Aim: find the biaxial strain in the (010) plane at which Si3SnO8 (C2/m) has a minimum direct gap of 4.28 eV, within 0.02 eV. Method: r2SCAN, run in VASP. Runs are possible only at -3, -2, -1 and 0 %.

The search begins at -1 %, which gives 4.41 eV. That is too high, and one run does not show which way to go. A second run at -2 % gives 4.53 eV. Drawing a straight line through the last two results puts the target near +0.1 %. At 0 %, the nearest available, the value is 4.29 eV. This is close enough, and the search ends.